## Determination of the isotropic strain at which InPd (CsCl type) attains a target pressure

The aim was to find the isotropic strain for which the pressure of InPd (CsCl type) equals 13 GPa to within 1 GPa. To this end, PBE calculations were run with the unnamed code. For this search, computations are limited to the settings -3, -2.5, -2, -0.5, +1, +1.5, +2, +2.5 and +3 %.

The search was started at +1 %. The result was -3 GPa. A value that is too low has been obtained up to this point. Since compressing the lattice raises the pressure, the setting -0.5 % is selected next, and the result is 2 GPa.

Drawing a straight line through the last two points yields about -3.80 % for the target. The next run was therefore performed at -3 %, giving 13 GPa. This lies within the tolerance, and the search is ended.

In the table below, each run described above is given in the order of execution.

| strain (%) | pressure (GPa) |
|---|---|
| 1 | -3 |
| -0.5 | 2 |
| -3 | 13 |